Among 13 crystals of space group Pmm2 that contain phosphorus, we looked for a shear modulus of 102.0 GPa to within 3.0 GPa, calculating one candidate at a time with PET-OMat-S in UPET. Earlier calculations had given the formation energy for every candidate, as shown in the following table.

| candidate | formation energy (eV/atom) |
|---|---|
| Al5InAs4P2 | -0.464 |
| Al5GaAsP5 | -0.566 |
| MgCdPCl | -0.793 |
| Al5GaAs5P | -0.477 |
| Ga6Sb5P | -0.162 |
| Al3In3Sb2AsP3 | -0.271 |
| Cu3AsP | 0.081 |
| Nb4AsP3 | -0.901 |
| Al8As7P | -0.496 |
| Ga5InP6 | -0.379 |
| Al3InSbAsP2 | -0.359 |
| TaNbP2 | -0.956 |
| AlInAsP | -0.374 |

For crystals of space group Pmm2 that contain phosphorus, earlier results indicated that the shear modulus is mostly lower where the formation energy is higher. The choice was guided by this. We started with TaNbP2, which gave 123.4 GPa. Since the result was too high, we chose MgCdPCl, with a higher formation energy (-0.793 eV/atom). Its result was 13.2 GPa. A straight line through the last two results put the target at a formation energy of about -0.924 eV/atom. The nearest remaining candidate was Nb4AsP3 (-0.901 eV/atom), which gave 100.5 GPa. This crystal met 102.0 GPa, which ended the search after three runs.